The aim of this search is a minimum direct gap of 4.134 eV within 0.100 eV among 11 crystals of space group I-4. The minimum direct gap of each candidate was calculated individually with LAK in VASP 6.6.1. I took the geometries from a prior relaxation with PBEsol.

The table below gives the known mean atomic mass for every candidate.

<table>
<tr><th>candidate</th><th>mean atomic mass (u)</th></tr>
<tr><td>AlGa4Sb5</td><td>91</td></tr>
<tr><td>ZnAl2Se4</td><td>62</td></tr>
<tr><td>In2CdS4</td><td>67</td></tr>
<tr><td>MgAg2SiS4</td><td>50</td></tr>
<tr><td>NaLiAsPN4</td><td>24</td></tr>
<tr><td>SrHfTiPbO6</td><td>62</td></tr>
<tr><td>ZrSi5N8</td><td>25</td></tr>
<tr><td>SiGe5N8</td><td>36</td></tr>
<tr><td>HgAl2Se4</td><td>81</td></tr>
<tr><td>Li2GePbS4</td><td>53</td></tr>
<tr><td>GaInCu2Se4</td><td>78</td></tr>
</table>

In earlier results for crystals of space group I-4, the ones whose mean atomic mass is higher mostly have a minimum direct gap that is smaller. This trend, which I apply only within crystals of space group I-4, guided the choice.

For the first candidate, MgAg2SiS4, the calculation gives 2.841 eV. Since the result falls short of the target, the next candidate has a lower mean atomic mass. I took ZrSi5N8 (25 u) and obtained 4.237 eV. The value is above the target. Moving to a higher mean atomic mass, I calculated SiGe5N8, whose mean atomic mass is 36 u, and found 3.025 eV. Based on the results so far and the rule that guided the search, the crystal I was looking for should have a mean atomic mass between 25 u and 36 u. None of the candidates I had not yet tried falls in that range, so I ended the search after three runs. The closest result was that of ZrSi5N8, with 4.237 eV.